**TiSnPb2O6 (Fm-3m): finding the right biaxial strain in the (001) plane for a target band gap**

What biaxial strain in the (001) plane puts the band gap of TiSnPb2O6 (Fm-3m) at 2.535 eV? Within 0.008 eV is good enough. We try settings one by one with PBEsol+U in the unnamed code. The choices are -2.25, -1.5, -0.75 and 0 %. Those are the only settings we can run.

The first run is at 0 %, and it gives 2.574 eV.

The first run used the extreme setting. Its value came out too high. That leaves one direction. We try -0.75 % and get 2.530 eV.

Close enough to 2.535 eV. We can stop.

Interpolated between the runs, the setting for exactly 2.535 eV is about -0.665 %.